**Matching a wanted ionisation energy within films that contain nitrogen**

Out of 12 films that contain nitrogen, which has an ionisation energy of 5.694 eV, within 0.100 eV? I computed candidates one after another with optB88-vdW in SIESTA. Relaxation was done separately, with PBE. Earlier calculations give the band gap of each candidate:

```
candidate       crystal structure    film  band gap (eV)
ScAlGaN3(010)                Imm2   8.8 Å           1.96
ScN(001)                rock salt   4.5 Å           0.55
Si2CN4(100)                  Aea2   5.5 Å           3.53
AlGa2As2N(010)               Imm2   3.8 Å           0.85
Sc3InN4(010)                 C2/m   6.5 Å           0.96
InN(10-10)               wurtzite   6.2 Å           0.75
Lu2In3N5(010)                Immm   9.5 Å           0.19
Ca3BN3(110)                P4/mmm   7.6 Å           0.99
GaN(10-10)               wurtzite   8.4 Å           1.48
MgSiN2(010)                Pna2_1  16.2 Å           3.11
Y2ScInN4(010)                  Cm   8.4 Å           0.84
MgHfN2(110)                 I-42d   5.1 Å           1.26
```

Among films that contain nitrogen, those with a larger band gap have mostly had a higher ionisation energy in earlier results. That guides which candidate to try.

1. I started with MgHfN2(110). Its ionisation energy comes out as 3.807 eV.
2. Too low. A larger band gap should help, so the next candidate is MgSiN2(010), with a band gap of 3.11 eV. It gives 5.586 eV.
3. Joining the last two results by a straight line, the target falls at a band gap of about 3.22 eV. Next is Si2CN4(100), at 3.53 eV: 6.564 eV.

Short answer: no hit. If the results so far and the search rule hold, the wanted crystal should have its band gap between 3.11 eV and 3.53 eV, and the untried candidates all lie outside that range. Closest result: MgSiN2(010) with 5.586 eV.